We look for the pressure at which the density of LaLuRu6Si4 (P6/mmm) equals 8.88 g/cm³, allowing a tolerance of 0.01 g/cm³. The answer comes from calculations with r2SCAN in VASP 6.6.1. The runs were limited to 0, 1.5, 3 and 4.5 GPa, and any answer has to be chosen from among these settings.

At 4.5 GPa, the starting point, the result is 9.02 g/cm³.

The value so far is too high. Since pressure raises the density, the next setting to try is 1.5 GPa, which gives 8.89 g/cm³.

This is close enough to 8.88 g/cm³ to stop, after two runs in total.